# A search of crystals of space group P2 for a given mean nearest-neighbour distance

This experiment searches 12 crystals of space group P2 for a mean nearest-neighbour distance of 2.4069 Å, allowing 0.0200 Å either way. Each candidate is calculated separately with PET-MAD-S 1.6+D3(BJ), using UPET 0.3.1.

Known values of the mean atomic mass for the candidates are as follows.

```
candidate     mean atomic mass (u)
ZrHfF8                       42.17
ZrHfCl8                      55.33
TiBr3Cl                      64.61
Al2AsPSe4S4                  50.33
HfTiI8                      124.16
ZrTiCl8                      42.27
AlInAg2W4O16                 56.20
Li6NbAsO8                    21.09
ZrHfBr4Cl4                   73.11
ScTaCl8                      50.95
Zn2AsBr                      71.40
TiBr2Cl2                     55.71
```

Earlier results for crystals of space group P2 show that those with a higher mean atomic mass mostly have a larger mean nearest-neighbour distance. This guides the choice of the next candidate.

Starting with Li6NbAsO8, the calculated mean nearest-neighbour distance is 1.9113 Å. The value is too low. We move to a higher mean atomic mass and take ZrHfBr4Cl4 (73.11 u), which gives 2.4631 Å. Joining the last two results by a straight line gives a mean atomic mass of roughly 67.81 u for the target. The nearest candidate left is TiBr3Cl (64.61 u), and it gives 2.3769 Å. A straight line through the last two results puts the target at a mean atomic mass of about 67.57 u. Of the remaining candidates, Zn2AsBr comes nearest (71.40 u), and it gives 2.3950 Å. This value satisfies the tolerance, and the search among the crystals stops with this one.